### The effective hole mass across crystals that contain phosphorus and the search for a target value

Among 14 crystals that contain phosphorus, we look for an effective hole mass of 0.94 mₑ, within 0.03 mₑ, and run r2SCAN in VASP on one candidate at a time. Earlier calculations give the band gap of each candidate, as the table lists.

```
candidate        structure  band gap (eV)
Cs3P2BrCl8            C2/m            2.3
GaB2As2P              P3m1            0.9
AlIn4As4P             Imm2            0.6
InP            zinc blende            1.0
Sc2AsPO8             I-4m2            4.9
Al2Ga4As3P3           P3m1            1.2
Al8Ga2Sb5AsP4           C2            1.1
Na4ZnAsP               R3m            1.2
Ga2InAs2P            I-4m2            0.8
AlBP2                P-4m2            0.9
Zn2Sn2As3P              C2            0.5
Al2CuPSe2            I-4m2            1.3
Al8Sb3As2P3             Pm            1.0
B2PN                   R3m            0.6
```

Among crystals that contain phosphorus, a larger band gap mostly goes with a larger effective hole mass, according to earlier results. The search uses this to pick the next candidate. For InP, the first candidate, we obtain an effective hole mass of 0.17 mₑ. Since the value lies below the target, we choose a larger band gap and calculate Cs3P2BrCl8 (2.3 eV), which gives 0.96 mₑ. It is the crystal the search is after, so no further candidate is checked.